The question is which of 12 crystals of space group Imm2 has an effective electron mass of 0.36 mₑ, to within 0.01 mₑ. We answer it with r2SCAN calculations in VASP, one candidate at a time.

For each candidate, the minimum direct gap is known from earlier calculations and appears in the table below.

| candidate | minimum direct gap (eV) |
|---|---|
| HfSi2SnO8 | 3.73 |
| Cd2HgSeS2 | 0.66 |
| YAl3InN5 | 2.01 |
| Si2Ge3Sn | 0.81 |
| GaInTeS2 | 2.22 |
| Si3Ge2 | 0.59 |
| SiGe2SnO8 | 2.60 |
| SrGe6N8 | 3.71 |
| Zn4CdSe4S | 1.75 |
| B3Sb2As | 1.45 |
| Cd5Se4S | 1.08 |
| ZnSiO3 | 3.25 |

We rely on earlier results for crystals of space group Imm2, in which a larger minimum direct gap mostly accompanies a larger effective electron mass, to select among the candidates. For SiGe2SnO8, the first candidate, we obtain an effective electron mass of 0.28 mₑ. Being below the target, this points to a crystal with a larger minimum direct gap, and ZnSiO3, at 3.25 eV, yields 0.36 mₑ. With this result, the search finds the crystal that matches the target of 0.36 mₑ.